# Finding a target band gap for AgPN2 (I-42d) by varying the pressure

Our question is simple to state: what pressure brings the band gap of AgPN2 (I-42d) to 2.642 eV, to within 0.010 eV? Calculations with r2SCAN in the unnamed plane-wave code will tell us. Runs are available at 0, 4, 8, 12 and 16 GPa and at no other settings.

A first calculation at 12 GPa yields 2.578 eV. This falls short of the target. To find out which way to move, we make a second run at 8 GPa, which gives 2.512 eV.

A straight line through the last two runs reaches the target at about 15.9 GPa. The nearest available setting is 16 GPa, which gives 2.638 eV. We are now close enough to the target of 2.642 eV, and the search is complete after three runs.

The runs described so far are summarised below, in the order in which they were done.

| pressure (GPa) | band gap (eV) |
|---|---|
| 12 | 2.578 |
| 8 | 2.512 |
| 16 | 2.638 |